# Which biaxial strain in the (0001) plane gives the target mean nearest-neighbour distance in RbMgF3 (P6_3/mmc)

Runs in UPET 0.3.1 with PET-OMat-S are used to find the biaxial strain in the (0001) plane at which the mean nearest-neighbour distance of RbMgF3 (P6_3/mmc) comes to 2.2288 Å, to within 0.0010 Å. No setting other than -1.2, 0, +1.2 and +2.4 % can be run.

A first run is made at 0 %. It gives 2.2104 Å. +1.2 % is tried next because the value so far is too low and stretching a crystal usually moves its atoms apart. The result is 2.2197 Å.

Drawing a straight line through the last two results puts the target near +2.4 %. At +2.4 %, the nearest available, the value is 2.2283 Å. The result is within the tolerance. The search is complete after three runs.